Which of 10 crystals that contain aluminium has a band gap of 5.879 eV, within 0.040 eV? The band gap is calculated with PBE in SIESTA, one candidate at a time. The following table shows the mean nearest-neighbour distance of each candidate. These values come from earlier calculations.

```
candidate    structure  mean nearest-neighbour distance (Å)
Al3BAs4            R3m                                2.343
AlAuS2            C2/m                                2.471
AlHO2             Pnnm                                1.393
Al2NiRu         P4/mmm                                2.562
Al2In2Sb3As       Pmm2                                2.694
AlBAs2            P3m1                                2.218
AlGa3As2P2          Cm                                2.420
Al3Ga2As3P2        R3m                                2.441
AlCuIr            Fmmm                                2.497
MnZnAlCu          P4mm                                2.579
```

Among crystals that contain aluminium, a larger mean nearest-neighbour distance usually goes with a smaller band gap. The search uses this as a guide. First up is AlGa3As2P2, with a result of 0.892 eV. That is too low, so the next candidate should have a smaller mean nearest-neighbour distance. The choice is AlBAs2, whose mean nearest-neighbour distance is 2.218 Å. It gives 0.345 eV. With AlBAs2, the value went the wrong way. The mean nearest-neighbour distance clearly does not tell the whole story. We continue. Since the value is too low, we choose AlHO2, with a smaller mean nearest-neighbour distance of 1.393 Å. The calculation gives 5.881 eV. The result falls within the tolerance. This is the crystal the search set out to find.